Here I looked for the biaxial strain in the (0001) plane that gives GaN (wurtzite) a basal-plane lattice thermal conductivity at 300 K of 196.49 W/(m K), allowing a deviation of 4.00 W/(m K). All runs used PET-OMat-S+D3(BJ) in UPET. Since the calculations can only be done at -1.6, -0.8, 0, +0.8 and +1.6 %, the question really comes down to which of these settings gets closest.

Starting at 0 %, the value is 213.90 W/(m K). This is above the target. With only one point it is not clear in which direction to move, so I tried -0.8 % next, which gives 231.98 W/(m K).

The last two points, joined by a straight line, hit the target at about +0.77 %. The nearest setting to that is +0.8 %, which comes out at 194.15 W/(m K). This is close enough to the target of 196.49 W/(m K), and the search ends after three runs.